This example searches 12 crystals that contain cadmium for a minimum direct gap of 4.0 eV, within 0.1 eV. Using VASP with r2SCAN+rVV10, we calculate the candidates one by one. The crystal structures were relaxed beforehand with r2SCAN, a different method from the one used for these values.

The following table lists the candidates together with their mean atomic mass, which is already known.

| candidate | structure | mean atomic mass (u) |
|---|---|---|
| Zn3Cd3Te5Se | P3m1 | 104.20 |
| TiCdN2 | P3m1 | 47.07 |
| CdSiAsP | I2_12_12_1 | 61.60 |
| Mg2Cd3O5 | Imm2 | 46.58 |
| ZnCdO2 | P3m1 | 52.45 |
| CdZnS2 | Ima2 | 60.48 |
| ZnCdSiGeO6 | R3 | 37.45 |
| GaInCdTe4 | P222 | 115.34 |
| CdCO3 | R-3c | 34.48 |
| YCd2PC | P4mm | 71.34 |
| ZnCd7Se8 | P3m1 | 92.75 |
| MgCdO2 | Pmmn | 42.18 |

Among crystals that contain cadmium, earlier results show a general pattern: where the mean atomic mass is higher, the minimum direct gap is mostly smaller. This helps guide the search.

The search starts with TiCdN2, which gives 1.0 eV.

Below the target: a lower mean atomic mass is needed, and CdCO3, at 34.48 u, gives 4.3 eV.

Joining the last two results with a straight line points to a mean atomic mass near 35.62 u. The closest remaining candidate is ZnCdSiGeO6, at 37.45 u, which yields 3.3 eV.

After three runs, it is worth taking stock. The rule behind the search, together with the values computed so far, places the wanted mean atomic mass between 34.48 u and 37.45 u. None of the candidates left to try has a value in that interval, so the search stops at this point. Of the crystals computed, CdCO3 came closest, at 4.3 eV.